Among 13 single layers, we want one whose electron affinity is 4.57 eV, within 0.10 eV. The electron affinity is calculated for each candidate in turn, with PBE in Quantum ESPRESSO 7.5. All structures used here come from an earlier relaxation with PBEsol. For each candidate, the band gap from earlier calculations is listed below.

```
candidate  band gap (eV)
Hf2Se3S             0.55
PdPtTe2S2           1.12
Ba3SO6              3.03
PbBi2Te4            1.06
WMoTeSe3            1.43
BiSbTe3             0.80
GeI2                2.09
MoTeSe              1.21
CaZnBr4             3.46
RbI                 4.02
GeSnSe3S            0.28
HgBiSe2S            0.71
SnI2                2.02
```

Earlier results for single layers show that a larger band gap mostly goes with a smaller electron affinity. We use that to guide the choice. First up is WMoTeSe3, with an electron affinity of 3.56 eV. Below target, so on to Hf2Se3S, where the band gap is smaller (0.55 eV). It gives 5.02 eV. A straight line through the last two results puts the target at a band gap of about 0.82 eV. Of the crystals left, BiSbTe3 comes nearest, at 0.80 eV, and it gives 4.31 eV. A linear estimate from the last two points lands at about 0.71 eV for band gap. The closest remaining candidate is HgBiSe2S (0.71 eV), which gives 4.46 eV. No hit this time. With a target of 4.57 eV and the rule we searched by, the band gap we need lies between 0.55 eV and 0.71 eV, and none of the untried candidates falls inside it. This is after four runs. The closest value on record is HgBiSe2S's, 4.46 eV.